Which of the crystals of space group P3m1 that contain nitrogen has the wanted lattice parameter a

Which of these 12 crystals of space group P3m1 that contain nitrogen comes to a lattice parameter a of 3.630 Å, within 0.020 Å? Each is calculated in turn with PBE+D3(BJ) using CP2K 2026.2. The candidates and their known mean atomic masses are as follows.

| candidate | mean atomic mass (u) |
|---|---|
| AlGa3P2N2 | 40.76 |
| AlGa3As2N2 | 51.75 |
| GaInN2 | 53.14 |
| In6PN5 | 65.83 |
| AlIn3N4 | 53.43 |
| In4Sb3N | 104.82 |
| Al6PN5 | 21.91 |
| InBSbN | 65.35 |
| InAlN2 | 42.45 |
| Ga6PN5 | 43.28 |
| ZnGeN2 | 41.51 |
| InTlSbN | 113.74 |

Among crystals of space group P3m1 that contain nitrogen, a higher mean atomic mass has mostly gone with a larger lattice parameter a in earlier results, and the search uses this.

1. For AlIn3N4, calculated first, the result is 3.449 Å.
2. This is too low, so a crystal with a higher mean atomic mass is next: InBSbN, with 65.35 u. It gives 3.626 Å.

This crystal is therefore the one sought, and the search ends after two runs.